**Candidates from crystals that contain gallium with a required mean nearest-neighbour distance**

Among 10 crystals that contain gallium, one with a mean nearest-neighbour distance of 2.6869 Å (tolerance 0.0300 Å) is sought. Candidates are calculated one after the other with PET-MAD-S 1.6 in UPET. Known values of the mean atomic mass for the candidates are collected in this table.

| candidate | structure | mean atomic mass (u) |
|---|---|---|
| AlGaIn2Sb2As2 | Pm | 90.0 |
| GaIn2Te2Se | Immm | 105.6 |
| Sc2AlGaN4 | Pmm2 | 30.3 |
| Ga4As2PN | Pm | 59.2 |
| GaInTe2H2 | Pmm2 | 73.6 |
| AlGa4InN6 | Cm | 42.1 |
| GaIn3As2N2 | Pmm2 | 74.0 |
| GaIn3Ag3Sb | Pm | 107.4 |
| Ga2In4Sb3AsP2 | P1 | 91.7 |
| Al2GaInN4 | P-42m | 36.8 |

Since earlier results for crystals that contain gallium show that a higher mean atomic mass mostly goes with a larger mean nearest-neighbour distance, the mean atomic mass serves as a guide in this search.

For GaInTe2H2, the first crystal calculated, the result is 2.2412 Å. Since the value is too low, the next candidate is GaIn2Te2Se, with a higher mean atomic mass of 105.6 u. Its result is 2.9346 Å. A straight line through the last two results places the target at a mean atomic mass of about 94.2 u. The closest remaining candidate is Ga2In4Sb3AsP2 (91.7 u), which gives 2.5303 Å. The search was stopped after three runs. Its rule, together with the values obtained, points to a mean atomic mass somewhere between 91.7 u and 105.6 u, and no untried candidate lies there. The closest result was the one for Ga2In4Sb3AsP2, which gave 2.5303 Å.